### Target minimum direct gap for SiO2 (Ima2): search over biaxial strain in the (001) plane

At which biaxial strain in the (001) plane does the minimum direct gap of SiO2 (Ima2) reach 7.353 eV, within 0.020 eV? Calculations with HSEsol in VASP answer this. All calculations use structures relaxed earlier with PBEsol. Each run must use one of the following settings: -1, 0, +1 and +2 %.

At +1 %, the first calculation gives 7.577 eV.

The result lies above the target, and a single run gives no direction. The run at 0 % gives 7.719 eV.

Drawing a straight line through the last two runs puts the target at about +2.6 %. The run at +2 %, nearest to it, gives 7.344 eV.

This meets the target 7.353 eV within the tolerance. The search ends here, after three runs.

The following table gives every run in order of execution.

```
strain (%),minimum direct gap (eV)
1,7.577
0,7.719
2,7.344
```